**Searching crystals of space group R3m for a crystal with the wanted volume per atom**

Among 9 crystals of space group R3m, I look for one with a volume per atom of 45.5 Å³, within 0.8 Å³, calculating one candidate at a time with optB86b-vdW in VASP 6.6.1.

I start from the known mean atomic mass of the candidates, listed here.

```
candidate  mean atomic mass (u)
La4Te3S3                  103.5
Al2CS                      24.5
AlInAs2                    72.9
NiTe                       93.1
NiSe                       68.8
NiS                        45.4
Cs4CdAsP                  107.1
MgScGaO4                   29.0
GaInN2                     53.1
```

Among crystals of space group R3m, a higher mean atomic mass mostly goes with a larger volume per atom, according to earlier results. That guides which candidate I try. My first calculation is for Al2CS and gives 15.5 Å³. The value is too low. Next is Cs4CdAsP, with a higher mean atomic mass of 107.1 u, and it gives 45.3 Å³. That is within the tolerance, so this is the crystal the search was for.